We look for the uniaxial strain along z that brings the band gap of GaN (zinc blende) to 1.47 eV, allowing a tolerance of 0.02 eV. The calculations use PBEsol in the unnamed plane-wave code. Since calculations could be done at -3, -2.5, -2, -1.5, -1, -0.5, 0, +1, +1.5, +2.5 and +3 % only, the question must be answered among these values.

We begin at 0 % and obtain 1.70 eV. We are above the target, but one result is not enough to fix the direction. A run at +1.5 % gives 1.58 eV.

Fitting a straight line to the last two runs puts the target at about +2.88 %. We take +3 %, as close as we can get, and find 1.46 eV. Since this is within the tolerance of the target value, the search is complete after three runs.